# On the share of Co replaced by Ni required for a given volume per atom of CoCu2Ag (P3m1)

Calculations with PET-OMat-S, performed in UPET, are used to determine the share of Co replaced by Ni at which CoCu2Ag (P3m1) attains a volume per atom of 13.16 Å³, to within 0.01 Å³. The set of settings at which calculations were possible is limited to 0, 25, 50, 75 and 100 %.

The first calculation, at 0 %, gives 13.23 Å³. A value that is too high at an extreme setting leaves only one direction open. Accordingly, 50 % was examined next, and it gave 13.19 Å³. Although the previous step brought the value closer to the target, it did not go far enough. The next run is made further on, at 100 %, and yields 13.11 Å³. A straight line through the last two results reaches the target at about 69 %. The nearest available setting is 75 %, which gives 13.16 Å³. This value meets the target of 13.16 Å³ within the tolerance, so no further runs are required.